This search covers 13 crystals of space group R3m. The target is a band gap of 0.290 eV, within 0.070 eV, and each candidate gets its own WC run in GPAW. All crystal structures had been relaxed with r2SCAN before these calculations. Each candidate's mean atomic mass is given here:

| candidate | mean atomic mass (u) |
|---|---|
| SbAs | 98.3 |
| TiTaC | 80.3 |
| SrZrNi2Sb2 | 90.0 |
| SiGeSn2O8 | 38.8 |
| GaInSe2 | 85.6 |
| AlInBi2 | 139.9 |
| TiTaNb2Co8 | 73.8 |
| Ti3ZnCdO8 | 34.6 |
| Zn2SeS | 60.4 |
| Na2Hf3Cl8 | 66.5 |
| Cs2TiI3Br3 | 103.8 |
| CaZrNi2Sb2 | 82.0 |
| InTlSe2 | 119.3 |

Earlier results for crystals of space group R3m show that a higher mean atomic mass mostly goes with a smaller band gap. This guides the choice.

1. For SiGeSn2O8, the first candidate, the band gap is 2.298 eV.
2. The value is above the target. We move to a higher mean atomic mass and try InTlSe2 (119.3 u), which gives 0.228 eV.

This crystal is the one we were looking for.